The task is to find the biaxial strain in the (010) plane that brings the mean nearest-neighbour distance of BaSrTi2O6 (Imm2) to 2.0516 Å within 0.0010 Å. I use PBE in VASP for each run. For the calculations, I am limited to 0, +1.2, +2.4 and +3.6 %.

A first run at +3.6 % yields 2.0331 Å. Starting from the extreme setting gave a value that is too low, so I move inward to +2.4 %. The result is 2.0417 Å.

A linear estimate from the last two runs puts the target at about +1.0 %. I use the nearest setting, +1.2 %, and obtain 2.0509 Å. With this I have met the target of 2.0516 Å after three runs.

For reference, here are all the runs described above, in the order they were carried out.

| strain (%) | mean nearest-neighbour distance (Å) |
|---|---|
| 3.6 | 2.0331 |
| 2.4 | 2.0417 |
| 1.2 | 2.0509 |